## Picking one of the crystals that contain rubidium by its minimum direct gap

Among 9 crystals that contain rubidium, one with a minimum direct gap of 1.682 eV is wanted. Results within 0.100 eV count as a match. The minimum direct gap comes from LDA calculations in GPAW 26.7.0, done for one candidate after another. Before these calculations, all structures were relaxed with PBEsol. The mean atomic mass does not need to be calculated. The table lists it for every candidate.

| candidate | structure | mean atomic mass (u) |
|---|---|---|
| RbInS2 | I-42d | 66.1 |
| Rb2KTaO8 | I-42m | 43.2 |
| Rb3NbO8 | I-42m | 39.8 |
| CsRbPb2I6 | P4/mmm | 139.4 |
| RbK5Cl6 | C2/m | 41.1 |
| CsRbIn2BrCl5 | Imm2 | 70.5 |
| RbClO4 | P4_2/nmc | 30.8 |
| Rb4PdPtC4 | P-3m1 | 69.1 |
| CsRbNaYCl6 | F-43m | 54.3 |

Among crystals that contain rubidium, a higher mean atomic mass mostly goes with a smaller minimum direct gap. This is known from earlier results. It helps us choose the next candidate. I started with RbClO4. The calculation gives 5.420 eV. Since the value is too high, the search moves to a higher mean atomic mass. The next candidate is CsRbIn2BrCl5, with 70.5 u. It gives 1.659 eV. The result lies within the tolerance. This crystal is the answer, found after two runs.